We seek the strain along [110] under uniaxial stress at which InSb (zinc blende) has a density of 5.356 g/cm³, within 0.005 g/cm³. The answer comes from PBE calculations in VASP. Only the settings -2, -1, 0, +1 and +2 % are available for runs.

A first run at 0 % gives 5.377 g/cm³. A value that is too high calls for a change of setting. Since stretching a crystal usually lowers its density, the change went toward +2 %. This gave 5.329 g/cm³. Drawing a straight line through the last two results gives about +0.9 %. The run at +1 %, the nearest setting, yields 5.353 g/cm³. This meets the target of 5.356 g/cm³ within the tolerance. The search ends after three runs.